# Controlling the change in volume per atom of LiInCuS3 (Imm2) with the pressure

Runs with PBE in VASP were used to locate the pressure at which the change in volume per atom of LiInCuS3 (Imm2) equals -4.1 % to within 0.5 %. Only 1.5, 3, 4.5 and 6 GPa are available as settings for the runs.

Starting at 1.5 GPa, the result is -2.7 %. The opening run was at the limit of the settings and gave too high a value. All other settings are therefore on the same side, and 4.5 GPa came next. It returned -7.2 %. From the last two runs, a linear estimate lands at about 2.4 GPa. At 3 GPa, the closest setting available, the result is -5.1 %. Settings 1.5 GPa and 3 GPa are neighbours, and their results enclose -4.1 %. Neither is close enough. The nearest result is -5.1 %, from 3 GPa. Drawing a straight line between the two, the target would be reached near 2.4 GPa.

The table below lists every run from the steps above in chronological order.

```json
[
  {"pressure (GPa)": 1.5, "change in volume (%)": -2.7},
  {"pressure (GPa)": 4.5, "change in volume (%)": -7.2},
  {"pressure (GPa)": 3, "change in volume (%)": -5.1}
]
```